One by one, 13 crystals of space group I-4 that contain oxygen are calculated with LDA in GPAW 26.7.0, with the goal of finding a minimum direct gap of 6.685 eV within 0.200 eV. The crystal structures entering these calculations had been relaxed with PBE in a prior step. Each candidate's mean atomic mass, known beforehand, appears in the table below.

\begin{tabular}{lr}
\hline
candidate & mean atomic mass (u) \\
\hline
LuTaSi2O8 & 45.01 \\
LiLaZrHfO6 & 51.16 \\
SnSiO4 & 35.13 \\
LiPbBO4 & 41.28 \\
TiSiO4 & 23.32 \\
InAgW2O8 & 59.86 \\
InAgMo2O8 & 45.22 \\
SiCO4 & 17.35 \\
SiGeO4 & 27.45 \\
LiGeBO4 & 22.05 \\
LiZrHfBiO6 & 58.16 \\
ZrHfGe2O8 & 45.25 \\
LiSiBO4 & 15.69 \\
\hline
\end{tabular}

Within crystals of space group I-4 that contain oxygen, earlier results link a higher mean atomic mass to a smaller minimum direct gap in most cases, which offers a guide for the search.

1. A first calculation on TiSiO4 yields 4.186 eV.
2. Being below the target, this result leads us to LiSiBO4, which has a lower mean atomic mass of 15.69 u. The calculation returns 6.758 eV.

That crystal meets the target within the tolerance, so the search concludes here, having taken two runs.